Runs with PBE in VASP are used to find the pressure at which Al3Ga2P5 (I-4m2) has a mean nearest-neighbour distance of 2.368 Å, to within 0.003 Å. Calculations are available only at the following settings: 0, 1.5, 3, 4.5 and 6 GPa.

A first calculation at 0 GPa gives 2.383 Å. As the result to date is too high, and because pressure usually brings the atoms closer together, the search moves to 1.5 GPa. This gives 2.368 Å. That is close enough to 2.368 Å, and no further runs are made. In total two runs were needed.